This search looks for the biaxial strain in the (0001) plane at which the mean nearest-neighbour distance of Sn2SeS3 (R-3m) hits 2.6289 Å to within 0.0010 Å, using MACE-MPA-0 as implemented in MACE. Only -2.4, -1.2, 0, +1.2 and +2.4 % are available as settings for a run.

Starting point: 0 %, which gives 2.6173 Å. The current result is too low. It helps to recall that stretching a crystal usually moves its atoms apart. Following that, we moved to +2.4 %, with a result of 2.6285 Å. This is close enough to the target of 2.6289 Å, and the search stops after two runs.